The question for LuPO4 (I4_1/amd) is at which pressure its density reaches 6.7 g/cm³, within 0.1 g/cm³. We answer it with PBEsol calculations in VASP. We can run the calculations at 0, 5, 10 and 15 GPa and at no other settings.

Starting point: 10 GPa, which gives 6.9 g/cm³. So far the result is too high. We know that pressure raises the density, so that points to 0 GPa as the next setting. It gives 6.5 g/cm³. From the last two runs, a linear estimate lands at about 5.0 GPa. The closest setting we can use is 5 GPa. Result: 6.7 g/cm³. That is inside the tolerance, so the search stops here after three runs.